To find the biaxial strain in the (001) plane at which Mg2TiO4 (P4_122) had a volume per atom of 10.12 Å³, within 0.02 Å³, a series of LDA calculations was run in Quantum ESPRESSO. Only the settings -4.5, -3, -1.5 and 0 % were available for the runs.

At 0 %, the first run gave 10.39 Å³.

Because stretching a crystal usually gives it more volume, and the value obtained so far was too high, the appropriate next setting was -3 %. It gave 10.12 Å³. That value was close enough to 10.12 Å³, and no further runs were made. In total the search took two runs.